# Finding the biaxial strain in the (0001) plane that gives Pt3Se4S2 (R3) the strain normal to the plane I want

To find the biaxial strain in the (0001) plane at which Pt3Se4S2 (R3) has a strain normal to the plane of −1.538 % (within 0.300 %), I ran a series of PBE+D3(BJ) calculations with the unnamed plane-wave code. Only -2, -1, +1 and +2 % are available as settings for the runs.

A first calculation at −1 % comes out at 1.599 %. Because a crystal that is stretched in a plane usually gets thinner across it, a result that is too high points toward +1 %. Running that setting gives −1.419 %. That meets the target within the tolerance, so we can stop here.